### Searching crystals that contain nitrogen for a desired band gap

Our target is a band gap of 0.593 eV, within 0.040 eV, among 12 crystals that contain nitrogen. Candidates are calculated one at a time with LAK in VASP 6.6.1. Before the calculations reported here, each structure was relaxed with PBEsol. The table below gives the mean atomic mass of each candidate, which is known beforehand.

\begin{tabular}{lr}
\hline
candidate & mean atomic mass (u) \\
\hline
Ti2TaN3 (Immm) & 53.12 \\
Al7As2P3N2 (Imm2) & 32.83 \\
Y6ScGaN8 (P2/m) & 47.51 \\
Ta3Nb3V2N8 (P3m1) & 64.72 \\
Sc3Al2N5 (Immm) & 25.89 \\
YScAlN3 (C2/m) & 33.81 \\
GaInN2 (P-4m2) & 53.14 \\
YScN2 (Cm) & 40.47 \\
Al3As2N (Imm2) & 40.80 \\
Sc5Al2N7 (C2/m) & 26.91 \\
Sc2GaN3 (I4/mmm) & 33.61 \\
RbYCdN2 (P222) & 62.96 \\
\hline
\end{tabular}

In earlier results for crystals that contain nitrogen, candidates with a higher mean atomic mass mostly had a smaller band gap, so we let the mean atomic mass steer the search.

First in line is Sc2GaN3. Its band gap is 1.060 eV.

Since the value is too high, the next candidate should have a higher mean atomic mass. We chose Y6ScGaN8, with 47.51 u, and found 0.934 eV.

Being above the target, this calls for a candidate with a higher mean atomic mass. RbYCdN2, at 62.96 u, gives 0.629 eV.

This is within the tolerance of the target value, so this crystal is the one we were looking for, found after three runs.